The aim here is to find the pressure at which BaHf2PbO6 (P4/mmm) attains a minimum direct gap of 3.57 eV, to within 0.01 eV. The answer comes from calculations with PBEsol, run in the unnamed plane-wave code. Calculations are available only at the following settings: 0, 2.5, 5 and 7.5 GPa.

At 0 GPa, the starting point, the calculation returns 3.51 eV. Since the first run already used an extreme setting and its result came out too low, there was no choice about the direction of the next step. That step was 2.5 GPa, with a result of 3.57 eV. This meets the target within the tolerance, and two runs were needed in all.